### Adjustment of thickness of a film with (110) faces to set the density of states near the Fermi level of WSi2 (I4/mmm)

The thickness of a film with (110) faces is sought at which WSi2 (I4/mmm) has a density of states near the Fermi level of 0.499 states/eV per atom, with a tolerance of 0.003 states/eV per atom. Calculations with PBE in VASP 6.6.1 decide the question. The set of permitted settings is restricted to 4.6, 6.9, 9.1 and 11.4 Å.

Starting at 6.9 Å, the result is 0.720 states/eV per atom. The value exceeds the target, and the direction of the dependence is not yet known. A second run at 4.6 Å gives 0.749 states/eV per atom. The last step having gone the wrong way, the next run is placed on the other side, at 9.1 Å, where the result is 0.507 states/eV per atom. Right direction, insufficient step. Next run at 11.4 Å: 0.500 states/eV per atom. The result lies within the tolerance, so the search ends here.